The density of 11 crystals that contain platinum is calculated one candidate at a time, with EAM in LAMMPS, until one reaches 13.456 g/cm³ within 0.300 g/cm³.

Known mean atomic mass of the candidates:

```
candidate  structure  mean atomic mass (u)
CoCuPt2          R3m                 128.2
FeAuPt2       P4/mmm                 160.7
CoNi6Pt         Pmm2                  75.8
Fe6CoPt5      P4/mmm                 114.1
Fe5Pd4Pt      P4/mmm                  90.0
CoCuPt2        I-4m2                 128.2
Ni3Pd2Pt3       P4mm                 121.8
PtMo       CsCl type                 145.5
PdPt3Mo2        Pmm2                 147.3
CuPt7          Fm-3m                 178.6
NiCu2Pt         C2/m                  95.2
```

For crystals that contain platinum, earlier results link a higher mean atomic mass to a higher density in most cases. The choice follows this rule.

The search starts with CoNi6Pt, which gives 11.285 g/cm³.

The value lies below the target, so NiCu2Pt is chosen for its higher mean atomic mass, 95.2 u. It yields 13.501 g/cm³.

This meets the target within the tolerance, so the search ends here with this crystal.